# Search among crystals that contain arsenic for a set Debye temperature

Which of these 9 crystals that contain arsenic has a Debye temperature of 328.8 K, within 10.0 K? We calculate the Debye temperature one candidate at a time, using MACE-MPA-0 in MACE.

The table lists the volume per atom for each candidate, from earlier calculations.

| candidate | structure | volume per atom (Å³) |
|---|---|---|
| CdSnAsP | R3m | 27.937 |
| K4ZnAsP | R3m | 35.729 |
| NbAs2 | I4/mmm | 16.933 |
| Al6Sb5As | Cm | 28.701 |
| CsKFe4As4 | Cmmm | 21.005 |
| Al4As3PO16 | I-4 | 17.220 |
| AlGa2InSbAs3 | Cm | 26.500 |
| Zr5As3C2 | R-3m | 17.161 |
| Al4SbAsP2 | Cm | 23.208 |

Guide for the choice: among crystals that contain arsenic, a larger volume per atom has mostly come with a lower Debye temperature in earlier results.

First candidate: Zr5As3C2. Its Debye temperature is 454.8 K. Too high. Next is a crystal with a larger volume per atom: AlGa2InSbAs3, at 26.500 Å³. It gives 259.3 K. By a straight line through the last two results, the target lies near 23.180 Å³ in volume per atom. Al4SbAsP2 is closest at 23.208 Å³. It gives 376.4 K. Summary after three runs: the wanted crystal should have a volume per atom from 23.208 Å³ to 26.500 Å³. This estimate comes from the results and the search rule. No remaining candidate fits the interval. The best result was 376.4 K, for Al4SbAsP2.